Searching crystals that contain bismuth for a given band gap

The question: which of 9 crystals that contain bismuth has a band gap of 1.10 eV, within 0.09 eV? We calculate the band gap with SCAN in VASP, one candidate at a time.

For reference, these are the volumes per atom of the candidates from earlier calculations.

| candidate | structure | volume per atom (Å³) |
|---|---|---|
| La2AlBiO6 | P-6m2 | 15.68 |
| TiPbBi2O6 | Pmm2 | 16.80 |
| Na2BiSbO6 | R3 | 13.49 |
| In2Bi | antifluorite | 34.03 |
| HfPbBi2O6 | Pmm2 | 16.96 |
| AlTlBi2 | P4/mmm | 28.33 |
| TlAuBi2 | P4/mmm | 26.91 |
| Sc2AlBiO6 | P-6m2 | 12.92 |
| InNiBi | half-Heusler | 21.37 |

For crystals that contain bismuth, earlier results suggest a simple rule: a larger volume per atom mostly means a smaller band gap. We follow it here.

We begin with Na2BiSbO6, which gives 2.07 eV.

That is too high, so next we take a crystal with a larger volume per atom: HfPbBi2O6, whose volume per atom is 16.96 Å³. It gives 1.06 eV.

This crystal meets the target, and we stop after two runs.